### Identification of a crystal with a prescribed volume per atom among crystals of two elements

A volume per atom of 16.32 Å³, within 0.80 Å³, is sought among 14 crystals of two elements. For this purpose, the candidates are calculated individually with GPAW at the PBE+D3 level. The table below summarizes the mean atomic mass of each candidate, which does not need to be calculated.

| candidate | structure | mean atomic mass (u) |
|---|---|---|
| SiO2 | I-42d | 20 |
| SnO2 | P4_2/mnm | 50 |
| CdSe | wurtzite | 96 |
| CuO | NiAs type | 40 |
| MoSe2 | P6_3/mmc | 85 |
| TiSe | CsCl type | 63 |
| NbRh | Pmma | 98 |
| MgB2 | P6/mmm | 15 |
| TaS2 | P6_3/mmc | 82 |
| HfS2 | CdI2 type | 81 |
| HgTe | zinc blende | 164 |
| NdN | rock salt | 79 |
| TiSi | Cmmm | 38 |
| LiO | CsCl type | 11 |

Among crystals of two elements, earlier results indicate that the volume per atom is mostly larger where the mean atomic mass is higher. This trend was used in selecting candidates.

The calculation for CdSe, chosen as the first candidate, gives 28.46 Å³.

As the value exceeds the target, a candidate with a lower mean atomic mass is chosen, namely TiSi (38 u), which yields 14.02 Å³.

From a linear estimate, a mean atomic mass of about 47 u is expected to give the target. The calculation is therefore performed for SnO2 (50 u), the closest remaining candidate, giving 12.32 Å³.

The rule of thumb is not followed by SnO2, whose result moved away from the target. Factors other than the mean atomic mass therefore play a role, and the search is continued. A crystal with a higher mean atomic mass is required because the result lies below the target. NdN, with a mean atomic mass of 79 u, is calculated next and gives 15.64 Å³.

This is within the tolerance of the target, 16.32 Å³, and this crystal is therefore identified as the one sought. The search ended after four runs.